**The biaxial strain in the (110) plane at which MgAuPd6 (P4/mmm) attains a prescribed density**

The question considered here is which biaxial strain in the (110) plane brings the density of MgAuPd6 (P4/mmm) to 11.722 g/cm³, to within 0.030 g/cm³. It is answered by calculations in UPET with PET-OMAD-S. Runs were possible at 0, +1.5, +3 and +4.5 % only, and the discussion below is confined to these settings.

As a starting point, the calculation at +3 % gives 11.487 g/cm³. At 0 %, the calculation gives 11.899 g/cm³. This setting was selected because the preceding value was too low and because stretching a crystal usually lowers its density. A straight line through the last two results reaches the target at about +1.3 %. The nearest available setting is +1.5 %, which gives 11.704 g/cm³. This lies within the tolerance, and the search therefore ends after three runs.

The table that follows records each run in turn, from the first to the last.

```
strain (%)  density (g/cm³)
3                    11.487
0                    11.899
1.5                  11.704
```